Finding the biaxial strain in the (100) plane that gives Hf2Nb3 (Fmmm) a chosen volume per atom

This record follows a search for the biaxial strain in the (100) plane that brings the volume per atom of Hf2Nb3 (Fmmm) to 19.947 Å³, within 0.010 Å³. All runs used PET-OMat-S in UPET. Results can be looked up for the settings -0.75, 0, +0.75 and +1.5 %, but not for any intermediate setting.

The search begins with a run at 0 %. The result is 19.752 Å³.
We know that stretching a crystal usually gives it more volume. With the value too low, the next run uses +0.75 % and gives 19.848 Å³.
The last two runs, joined by a straight line, point to about +1.52 %. The nearest available setting is +1.5 %. It gives 19.946 Å³.
Since this is within the tolerance, the search is complete.